Pressure needed for a chosen lattice parameter a in AlNi (CsCl type)

Question: at which pressure does the lattice parameter a of AlNi (CsCl type) reach 2.8524 Å, within 0.0030 Å? We answer this with MACE-MPA-0 calculations in MACE 0.3.16. Runs are only possible at 0, 3, 6, 9 and 12 GPa.

Run 1 is at 0 GPa and gives 2.8847 Å.

The last result is too high. The relevant physics is that pressure usually shortens the lattice parameters. 6 GPa lies on the side this suggests. Its result is 2.8538 Å. This matches 2.8524 Å within the tolerance. No further runs are needed.